The task is to find, among 13 films that contain aluminium, one with an electron affinity of 3.74 eV, within 0.04 eV. Candidates are calculated one by one with LAK in VASP. The geometries used here were relaxed with PBE first.

The table lists the band gap of each candidate from earlier calculations.

```
candidate          crystal structure    film  band gap (eV)
AlInP2(11-20)                    R3m   6.1 Å            1.0
AlP(10-10)                  wurtzite  10.1 Å            2.5
ScAl2InN4(11-20)                R-3m   6.2 Å            0.4
AlB3N4(11-20)                   P3m1   6.8 Å            2.6
Al3Ga2As5(11-20)                 R3m   8.1 Å            1.6
Al5SbAs3P(11-20)                 R3m   8.2 Å            1.4
Al4SbAsP2(010)                    Cm  10.1 Å            1.2
AlInAs2(11-20)                   R3m   8.4 Å            1.7
Al2GaSb3(11-20)                 P3m1   8.8 Å            1.1
AlGaIn2As4(010)                   Cm   6.3 Å            0.8
AlGaInP3(010)                     Cm   4.0 Å            2.5
Al2BiAs(11-20)                  P3m1  10.7 Å            1.1
Al4InAs2P3(11-20)                R3m   8.0 Å            1.9
```

Earlier work on films that contain aluminium links band gap to electron affinity. A larger band gap mostly comes with a smaller electron affinity. The choice of candidates follows this.

1. We start with Al2GaSb3(11-20), which gives 3.85 eV.
2. The result is above the target, so we pick a crystal with a larger band gap. This is Al5SbAs3P(11-20), with 1.4 eV. It yields 4.00 eV.
3. Al5SbAs3P(11-20) does not follow the rule of thumb. Its result lies further from the target. The band gap is clearly not the only factor, and the search goes on. Since the result is too high, the next choice is AlInAs2(11-20), with a larger band gap of 1.7 eV. The calculation gives 3.76 eV.

The result matches the target within the tolerance. The search ends with this crystal after three runs.